Which of the crystals that contain potassium reaches the wanted minimum direct gap

The search covers 12 crystals that contain potassium and looks for a minimum direct gap of 1.9 eV, allowing 0.2 eV. Candidates are calculated singly with mBJ, using VASP 6.6.1. Structural relaxation was carried out earlier with PBEsol, and the relaxed structures served as input for these calculations.

Already known for every candidate, the mean atomic mass is given in the following table.

| candidate | structure | mean atomic mass (u) |
|---|---|---|
| KYHf2O6 | Amm2 | 58 |
| K2BiPCO7 | P2_1/m | 37 |
| KSbO3 | R-3 | 42 |
| K3Na3Au6As4 | Cm | 104 |
| K2Ag2TeSe | P4mm | 83 |
| K2SiF6 | Fm-3m | 24 |
| K2TaNbO6 | Pm | 45 |
| KBiS2 | R-3m | 78 |
| KLiTa2Se6 | R3 | 88 |
| KLaTi2O6 | Amm2 | 37 |
| KLaHf2O6 | Amm2 | 63 |
| K3LiGe4 | Pnma | 52 |

Earlier results for crystals that contain potassium indicate that a higher mean atomic mass mostly goes with a smaller minimum direct gap, and the workflow uses this to choose among the candidates. For K2BiPCO7, the first crystal calculated, the minimum direct gap is 5.6 eV. Since the result lies above the target, a crystal with a higher mean atomic mass is taken next: KLaHf2O6, at 63 u, which gives 3.8 eV. A linear estimate based on the last two results points to a mean atomic mass of about 90 u, so KLiTa2Se6, whose mean atomic mass of 88 u is nearest among those left, is calculated next. It gives 0.6 eV. Drawing a straight line through the two most recent results places the target near a mean atomic mass of 78 u. The nearest remaining crystal is KBiS2, at 78 u, which yields 2.6 eV. Following a straight line through the previous two results, the target should lie at a mean atomic mass near 82 u. Of the crystals not yet calculated, K2Ag2TeSe (83 u) is closest, giving 2.0 eV. The result matches the target of 1.9 eV within the tolerance, so the search stops with this crystal.